This exercise finds the biaxial strain in the (001) plane giving AlInAs2 (P-4m2) a band gap of 0.66 eV, within 0.01 eV. All runs are PBEsol calculations in VASP 6.6.1. Only the settings -1.2, 0, +1.2 and +2.4 % are available for runs.

A first run at 0 % returns 0.64 eV. This is too low, and one run does not show which way to go. A second run at +2.4 % gives 0.57 eV. The last two runs define a line that meets the target near -0.7 %. Running at -1.2 %, the nearest setting, gives 0.66 eV. The deviation from the target of 0.66 eV is within the tolerance, so no further runs are needed.